### Screening crystals that contain aluminium for a wanted value of density

I search 11 crystals that contain aluminium for a density of 4.6 g/cm³, allowing 0.1 g/cm³. One candidate at a time, I compute the density with PBE in VASP.

The mean atomic mass of each candidate is already known and listed below.

| candidate | mean atomic mass (u) |
|---|---|
| Na2Ta2AlSi (P4mm) | 77.2 |
| ScAl3 (Fm-3m) | 31.5 |
| Nb2AlB5 (P-3m1) | 33.4 |
| Sr2AlO (Pmm2) | 54.6 |
| AlGa2As3 (P6_3mc) | 65.2 |
| InAlSb2 (R3m) | 96.3 |
| Al2InSb3 (P3m1) | 89.0 |
| GaAl3As4 (Pmm2) | 56.3 |
| AlN (Cmm2) | 20.5 |
| NaAl (CsCl type) | 25.0 |
| GaAl3As4 (Cm) | 56.3 |

In earlier results for crystals that contain aluminium, the density is mostly higher when the mean atomic mass is higher. This tells me which candidate to try.

My first choice is Na2Ta2AlSi, which gives 6.9 g/cm³. To bring the value down I need a lower mean atomic mass, so I calculate ScAl3 (31.5 u) and find 2.9 g/cm³. The straight line through the last two results crosses the target at a mean atomic mass of about 50.9 u. I therefore calculate Sr2AlO (54.6 u), which gives 3.6 g/cm³. Since that falls short, I pick AlGa2As3, with the higher mean atomic mass of 65.2 u. Its result is 4.6 g/cm³. With this I have found the crystal for the target of 4.6 g/cm³ after four runs.